For GaSe (R3m), we look for the strain along [1-100] under uniaxial stress that brings the band gap to 0.60 eV, within 0.02 eV. The runs are done with LDA in SIESTA. Runs can only be done at 0, +0.8, +1.6 and +2.4 %. Nothing in between is available.

Starting at +0.8 %, the calculation returns 0.63 eV.

This is too high, and a single run does not show which way to go. A second run at +1.6 % gives 0.55 eV.

The target lies between the results for +0.8 % and +1.6 %, two neighbouring settings, but neither result is within the tolerance. The closest is +0.8 %, with 0.63 eV. A straight line between the two results reaches 0.60 eV at about +1.10 %.